Target: an ionisation energy of 5.42 eV, within 0.10 eV. Candidates: 14 films that contain carbon. Method: PBE in Quantum ESPRESSO, one candidate per run. Previous calculations provide the following mean nearest-neighbour distance for the candidates.

| candidate | crystal structure | film | mean nearest-neighbour distance (Å) |
|---|---|---|---|
| LiBC5(010) | Amm2 | 11.5 Å | 1.53 |
| Cs2PdC2(11-20) | P-3m1 | 11.5 Å | 2.16 |
| CaCN2(11-20) | R-3m | 3.7 Å | 1.50 |
| SiPbC2(11-20) | R3m | 6.8 Å | 1.84 |
| SnGeSiC(11-20) | P3m1 | 7.5 Å | 2.06 |
| Si2GeC(11-20) | P3m1 | 6.9 Å | 2.00 |
| GePb2C(11-20) | R3m | 4.1 Å | 2.36 |
| BaCSNCl(010) | P2_1/m | 4.6 Å | 1.96 |
| Si5Ge2C(100) | I-4 | 5.3 Å | 2.12 |
| K2PdC2(11-20) | P-3m1 | 5.2 Å | 2.02 |
| SrHfCO(11-20) | R3m | 6.9 Å | 2.20 |
| VTlC2(11-20) | R3m | 5.2 Å | 1.96 |
| KCaCO3F(11-20) | P-6m2 | 12.9 Å | 1.78 |
| Al4C3(11-20) | R-3m | 8.4 Å | 1.97 |

Previous results on films that contain carbon indicate that the ionisation energy is mostly lower when the mean nearest-neighbour distance is larger. This trend directs the search.

For Al4C3(11-20), the first candidate, the ionisation energy is 4.76 eV. Too low. A crystal with a smaller mean nearest-neighbour distance is chosen, SiPbC2(11-20) (1.84 Å), and gives 3.81 eV. Contrary to the rule of thumb, SiPbC2(11-20) lies further from the target. Factors other than the mean nearest-neighbour distance play a part. The search goes on. Since the value is below the target, the search moves to a smaller mean nearest-neighbour distance. LiBC5(010), at 1.53 Å, yields 5.22 eV. Since the value is below the target, the search moves to a smaller mean nearest-neighbour distance. CaCN2(11-20), at 1.50 Å, yields 5.42 eV. The search ends with this crystal.